Here I try to find, out of 14 crystals that contain nitrogen, one whose effective hole mass is 0.36 mₑ within 0.05 mₑ. Each candidate is calculated separately with RPBE in GPAW 26.7.0. I used structures that had been relaxed beforehand with PBE.

For each candidate, the band gap is available from earlier calculations:

| candidate | structure | band gap (eV) |
|---|---|---|
| Al3Ga5N8 | Cm | 2.659 |
| Y3Sc2InN6 | P3m1 | 0.598 |
| Si3N4 | P31c | 4.742 |
| Sc2AlN3 | Immm | 0.583 |
| Sc5AlN6 | P31m | 0.819 |
| Sc3Al3Ga2N8 | P3m1 | 2.672 |
| YAl2GaN4 | Cmmm | 1.933 |
| ScAlGaInN4 | Cm | 1.889 |
| GaInN2 | Cm | 0.419 |
| Sc2GaN3 | Immm | 0.933 |
| HfSiGe2N4O2 | P1 | 2.956 |
| Ga3In4BN8 | Pm | 0.360 |
| NbNO | I4_1md | 1.158 |
| YScAlInN4 | Cm | 1.524 |

Earlier results for crystals that contain nitrogen show that those with a larger band gap mostly have a larger effective hole mass. I used this to choose among the candidates.

For Sc2GaN3, the first candidate, I get 0.43 mₑ. Too high, so next comes Sc5AlN6 with a smaller band gap of 0.819 eV, giving 0.39 mₑ. This crystal meets the target of 0.36 mₑ, which ends the search.